We want the biaxial strain in the (0001) plane that brings the density of MgZn3O4 (P3m1) to 5.20 g/cm³. A deviation of up to 0.01 g/cm³ is accepted. The runs use LDA, in CP2K. Runs are only possible at -2, -1, 0, +1 and +2 %.

A first calculation at +2 % gives 5.02 g/cm³. The current value is too low. It is known that stretching a crystal usually lowers its density. This points towards 0 %, which gives 5.10 g/cm³.

A straight line through the last two runs reaches the target at about -2.5 %. The nearest setting available is -2 %. It gives 5.20 g/cm³. That lies within the tolerance. The search is complete after three runs.

The following table gathers the runs just described. The order is that in which they were made.

```json
[
  {"strain (%)": 2, "density (g/cm³)": 5.02},
  {"strain (%)": 0, "density (g/cm³)": 5.10},
  {"strain (%)": -2, "density (g/cm³)": 5.20}
]
```